The aim is to find, among 9 crystals of three elements, a crystal whose minimum direct gap is 5.377 eV to within 0.200 eV. Candidates were calculated one after another using rSCAN in GPAW. Structural relaxation was carried out beforehand with PBEsol, and the resulting structures were used without further change.

For every candidate, the mean atomic mass is known beforehand and given below.

| candidate | structure | mean atomic mass (u) |
|---|---|---|
| GaInAs2 | P-4m2 | 84 |
| Si3GeC2 | Cc | 30 |
| Ga3As2P | Imm2 | 65 |
| PbTiO3 | Amm2 | 61 |
| ScPO4 | I4_1/amd | 23 |
| YAlN2 | P4/mmm | 36 |
| Bi3AsS3 | R3m | 114 |
| AlBN2 | P3m1 | 16 |
| AlInO3 | P6_3/mmc | 38 |

Within crystals of three elements, the mean atomic mass and the minimum direct gap have mostly moved in opposite directions in earlier results, those with a higher mean atomic mass having a smaller minimum direct gap. The next candidate is chosen accordingly.

The search begins with YAlN2, which gives 0.973 eV.

The next candidate is ScPO4, selected for its lower mean atomic mass of 23 u, since the previous value was too low. Its result is 5.455 eV.

This is the crystal that was looked for, and the search concludes after two runs.